## Protocol: setting the uniaxial stress of MgAlInO4 (Imma) through the strain along [001] under uniaxial stress

We look for the strain along [001] under uniaxial stress that brings the uniaxial stress of MgAlInO4 (Imma) to -1.191 GPa within 0.300 GPa, calculating with SevenNet-0+D3(BJ) in SevenNet 0.13.0. We can perform runs at -2, -1, +1 and +2 %, but at no other settings.

Run 1 is made at +1 %. It gives 1.389 GPa. The present result is too high, and more stretching needs more tensile stress. This points to -1 % as the next setting. There the value comes out at -1.312 GPa. With this the target of -1.191 GPa is met within the tolerance, and the search is complete.